Using UPET at the PET-OMat-S level, we search for the biaxial strain in the (0001) plane at which the mean nearest-neighbour distance of AlGaIn2Sb4 (R3m) equals 2.7492 Å within 0.0010 Å. The available runs are restricted to settings of 0, +1, +2 and +3 %.

At 0 %, the first result is 2.7404 Å. The value obtained so far is too low. Since stretching a crystal usually moves its atoms apart, the next run used +2 %, which gave 2.7599 Å. From a linear estimate through the last two points, the target is expected near +0.9 %. We therefore run at +1 %, the closest available setting, and obtain 2.7497 Å. This value lies within the tolerance, and the search therefore ends after three runs.